Question: at which biaxial strain in the (001) plane does the in-plane stress of Co (fcc) reach -7.06 GPa, within 0.60 GPa? We answer this with PBE calculations in Quantum ESPRESSO 7.5. Runs are only possible at -2.4, -1.2, +1.2 and +2.4 %.

We start at +1.2 %. The result is 2.91 GPa. The search stands at a value that is too high. It is known that more stretching needs more tensile stress. Following that, the next setting is -1.2 %. It gives -3.38 GPa. A linear estimate from the last two points puts the target near -2.6 %. We run -2.4 %, the closest setting. It gives -7.21 GPa. This value is close enough to the target of -7.06 GPa. The search took three runs.